Finding the pressure that gives CdGeAsN (P3m1) a target mean nearest-neighbour distance

At which pressure does the mean nearest-neighbour distance of CdGeAsN (P3m1) reach 2.1019 Å, within 0.0009 Å? I answer this with PBE calculations in GPAW. Only the settings 0, 1, 2 and 3 GPa can be calculated here.

Starting at 0 GPa, I get 2.1151 Å. The value so far is too high. Since pressure usually brings the atoms closer together, I moved to 2 GPa, which gave 2.1022 Å. This result is within the tolerance, which ends the search after two runs.